At what biaxial strain in the plane normal to [001] does the volume per atom of BeO (wurtzite) reach 6.81 Å³, within 0.02 Å³? Calculations with r2SCAN in the unnamed plane-wave code answer the question. The calculations could be run only at -4.06, -0.79, -0.37, 0, +1.95, +2.09 and +2.72 %.

A first run at 0 % returns 6.85 Å³.
The value stands too high at this point. Because stretching a crystal usually gives it more volume, the right move is clear. The search goes to -4.06 %. There it finds 6.39 Å³.
By a linear estimate, the target lies near -0.35 %. The next run uses the closest setting, -0.37 %. It returns 6.81 Å³.
This meets the target closely enough, and the search ends.